## Which of the crystals of space group Cm that contain phosphorus reaches a wanted band gap

Using PBE+D3 in GPAW 26.7.0, I calculate the band gap of 15 crystals of space group Cm that contain phosphorus one at a time until one gives 0.49 eV within 0.06 eV. Before these calculations, the structures were relaxed with PBEsol. The mean atomic mass of each candidate is already known and is listed below.

```
candidate     mean atomic mass (u)
Al4GaInP6                       40
Al5InP3N3                       32
Al2Ga2SbAsP2                    57
Al2In4Sb3P3                     81
Al5In2Sb5P2                     74
Al2Ga2As3P                      56
In4AsP3                         78
Al4SbAsP2                       46
Ga5In2Sb5P2                     89
Al5GaP3N3                       28
Ga5AsP4                         55
Ga4AsP3                         56
Ga2Sb2As3P                      80
Ga2In2As3P                      78
AlGaInP3                        51
```

Earlier results for crystals of space group Cm that contain phosphorus show that those with a higher mean atomic mass mostly have a smaller band gap. I used this to choose among the candidates.

Ga4AsP3 comes first, and its band gap is 1.45 eV. Since the value is above the target, I choose Ga5In2Sb5P2, whose mean atomic mass is higher at 89 u. Its result is 0.00 eV. The last result falls short, so I turn to In4AsP3, whose mean atomic mass of 78 u is lower. This gives 0.38 eV. Drawing a straight line through the last two results, I expect the target at a mean atomic mass of about 75 u. Al5In2Sb5P2, with 74 u, is nearest and gives 0.46 eV. So this crystal is the one I was looking for, found after four runs.